To locate the share of Hf replaced by Sc at which HfN (rock salt) attains a density of 11.04 g/cm³ within 0.50 g/cm³, we performed PBE calculations in the unnamed code at several settings. Only the settings 0, 25, 50, 75 and 100 % are admissible in the runs, which means that the search proceeds over these values alone.

At 0 %, the starting point of the search, the result is 13.59 g/cm³. With the first run placed at the outermost setting and its result above the target, every remaining candidate lies on one side. The next step is 25 %, and it gives 11.34 g/cm³. That is close enough to the target, so the search stops at this point, having taken two runs.